**Finding a crystal with a given formation energy among crystals that contain vanadium**

Which of 17 crystals that contain vanadium has a formation energy of −1.638 eV/atom, within 0.060 eV/atom? We calculate the formation energy with PBEsol in the unnamed code, one candidate at a time. From earlier calculations we already know the volume per atom of every candidate, as the following table shows.

```
candidate             volume per atom (Å³)
Ti3V2WSi2 (Pm)                       14.46
Hf2Ti3VN6 (Cm)                        9.98
V2Ge2SnC (I-4m2)                     17.43
Zr3VN4 (Cmmm)                        11.06
NbV2C (Cmcm)                         11.59
VPdPt (Fmm2)                         14.01
ZrHfTa2Nb2V2C8 (R3m)                 10.77
ZrV3N4 (I4/mmm)                       9.40
V6GeSn (Pm-3)                        13.87
V6SiSn (Pm-3)                        13.64
HfNb2V3N6 (P3m1)                      9.64
V3Sb (Pm-3n)                         14.44
V2AlFe3 (P4/mmm)                     11.34
NbVRu2O8 (Immm)                      10.47
VPb2AsO6 (P4/mmm)                    11.82
LuScV2O8 (I-4m2)                     12.12
TiVSi4 (F222)                        13.08
```

The choice is guided by earlier results for crystals that contain vanadium, in which a larger volume per atom mostly goes with a higher formation energy.

1. First, VPdPt is calculated, with a result of −0.458 eV/atom.
2. The result lies above the target, so we pick Zr3VN4, whose volume per atom of 11.06 Å³ is smaller. Its result is −1.672 eV/atom.

That is within the tolerance, so the search ends with this crystal.